Identification of a crystal with a given effective electron mass among crystals that contain aluminium

One of 11 crystals that contain aluminium is to be identified whose effective electron mass comes to 0.589 mₑ, within 0.020 mₑ. The candidates are calculated in turn with r2SCAN in the unnamed plane-wave code. The band gap of each candidate is known from earlier calculations and is listed in the following table.

```
candidate                  band gap (eV)
AlGaSbAs (Cm)                      0.675
AlGaIn2Sb4 (P-4m2)                 0.447
Sc2AlIn2N5 (C2/m)                  1.962
ScAl2Ga3As6 (P31m)                 1.227
AlSbO3 (cubic perovskite)          1.462
Al5Sb2P3 (R3m)                     0.483
AlIn4P5 (R3m)                      1.377
BaScAlB2O7 (R3)                    5.019
AlInO3 (R-3c)                      2.802
NaAlTe2 (I-42d)                    2.867
Al4Si2GeSnO14 (Cm)                 3.951
```

Among crystals that contain aluminium, a larger band gap has mostly gone with a larger effective electron mass in earlier results, and the choice is made accordingly.

The search begins with AlInO3. Its effective electron mass is 0.309 mₑ.

Too low a result calls for a larger band gap. The candidate BaScAlB2O7, at 5.019 eV, gives 0.589 mₑ.

With this result the search among the crystals is complete, after two runs.